### Selection of a crystal by band gap from crystals that contain arsenic

Which of 9 crystals that contain arsenic has a band gap of 2.016 eV, within 0.080 eV? We calculated the band gap with HSE06 in VASP, one candidate at a time. Prior to these calculations, the geometries were relaxed with r2SCAN.

Below, each candidate is listed together with its known mean atomic mass.

| candidate | mean atomic mass (u) |
|---|---|
| GaInAsP (R3m) | 72.6 |
| In2AgAsTe2 (I-4m2) | 111.3 |
| ScPdAs (half-Heusler) | 75.4 |
| Ga6SbAs5 (P3m1) | 76.2 |
| Sn3As4 (P6_3/m) | 93.7 |
| In4Sb3As (Amm2) | 112.4 |
| Al4GaAsP4 (R3m) | 37.6 |
| Al3CuAs2Se2 (P-4m2) | 56.5 |
| AlGa3Sb2As2 (Cmm2) | 78.7 |

Earlier results establish a tendency within crystals that contain arsenic: those with a higher mean atomic mass mostly have a smaller band gap. The candidates were chosen with this in mind.

1. The calculation for Ga6SbAs5, taken first, gives 0.513 eV.
2. Since the result is too low, Al4GaAsP4, whose mean atomic mass is lower at 37.6 u, was calculated next, giving 2.107 eV.
3. With the value above the target, the search moved to Al3CuAs2Se2, a crystal with a higher mean atomic mass (56.5 u), which gives 2.070 eV.

This crystal thus satisfies the target of 2.016 eV within the tolerance and is the one sought.